For Al4SbAs2P (Pmm2), we look for the biaxial strain in the (001) plane giving a mean nearest-neighbour distance of 2.488 Å, accepting results within 0.001 Å. The calculations use PET-OMat-S in UPET. No intermediate settings are available, as runs are limited to 0, +1, +2 and +3 %.

At 0 %, the initial run yields 2.463 Å.

At this point the result is too low. It is known that stretching a crystal usually moves its atoms apart, so the search moves to +2 %, obtaining 2.480 Å.

A straight line through the last two runs reaches the target at about +2.9 %. The nearest available setting is +3 %, which gives 2.487 Å.

This meets the target of 2.488 Å within the tolerance, which concludes the search.